For BN (P6_3/mmc), I searched for the biaxial strain in the (0001) plane that gives a band gap of 3.78 eV within 0.02 eV, using calculations with GFN1-xTB in tblite 0.8.0. The settings available to me were -4.5, -3, -1.5 and 0 %, and no others.

I started at 0 % and got 3.35 eV.

I began with the extreme setting, but the value it gave was too low. All remaining settings lay on one side of it. With −1.5 % I obtained 3.49 eV.

A linear estimate from the last two runs put the target at about −4.6 %. I could not use that value exactly, so I ran −4.5 % instead and obtained 3.77 eV.

Because this result is within the tolerance of the target, I did not need any further runs.